This section determines the biaxial strain in the (0001) plane for which WMoN2 (P3m1) has a volume per atom of 9.98 Å³, with a tolerance of 0.02 Å³. The calculations were done with SIESTA at the LDA level. Settings other than -0.75, 0, +0.75 and +1.5 % cannot be run.

The search starts at 0 %, with a result of 9.79 Å³. The current result is too low. Since stretching a crystal usually gives it more volume, the next run uses +1.5 %, on the side this indicates. It gives 9.99 Å³. This meets the target of 9.98 Å³ within the tolerance, and the search stops here. For exactly 9.98 Å³, interpolation between the runs gives a setting of about +1.425 %.